### The pressure at which FeNiPd2 (P2/m) attains a specified density

This brief records a search for the pressure that brings the density of FeNiPd2 (P2/m) to 10.574 g/cm³, to within 0.020 g/cm³, using PET-OMat-S as implemented in UPET. Results can be obtained at 0, 4, 8 and 12 GPa. Intermediate or additional settings are not available.

Starting at 0 GPa, the value obtained is 10.463 g/cm³. At this stage the result is too low. It is known that pressure raises the density. The search therefore moves to 8 GPa, where the value is 10.708 g/cm³. From the last two runs, a linear estimate puts the target at approximately 3.6 GPa. The nearest setting that can be used is 4 GPa, which gives 10.579 g/cm³. This meets the target within the tolerance. The search concludes after three runs.